We look for a bulk modulus of 108 GPa, within 7 GPa, among 15 crystals of 5 elements. One crystal is calculated at a time. The method is PET-OMat-S, and the program is UPET 0.3.1. The following values of the volume per atom were calculated earlier. There is one per candidate.

| candidate | volume per atom (Å³) |
|---|---|
| Ta3NbGe4Bi2Sb2 (I4mm) | 20.1 |
| MnCoNi4Pt2Mo8 (I4/mmm) | 13.7 |
| Al2Ga2SbAsP2 (P-4) | 23.6 |
| Zn3CdTeSe2S (Cmm2) | 25.6 |
| ScCrFeCoO6 (R3) | 10.3 |
| Ga4Ag4TeSeS6 (P1) | 23.6 |
| InTlCu2Se2S2 (C2) | 24.1 |
| ZrHfTi2Si6Ge2 (C2) | 15.8 |
| TiNbAl3PtRu4 (Amm2) | 14.6 |
| Y3Sc3FeSbP (Pm) | 22.8 |
| NbWMo2Si2C2 (P3m1) | 12.9 |
| CuAgHgGeSe4 (Aem2) | 25.9 |
| La2AuPt3Si3Sn (P1) | 20.5 |
| MgZn2CdSe2S2 (Cm) | 24.1 |
| Ba4Zn2Bi2AsP (Cm) | 34.7 |

Among crystals of 5 elements, a larger volume per atom usually goes with a lower bulk modulus. The search uses this to pick the next candidate.

1. The first candidate is Al2Ga2SbAsP2. Its bulk modulus comes out as 65 GPa.
2. The value falls short of the target. The search moves to a smaller volume per atom. Ta3NbGe4Bi2Sb2 has 20.1 Å³ and gives 121 GPa.
3. By a straight line through the last two results, the target lies near a volume per atom of 20.9 Å³. The next candidate is La2AuPt3Si3Sn, with 20.5 Å³. It gives 111 GPa.

The search is complete after three runs. This crystal meets the target.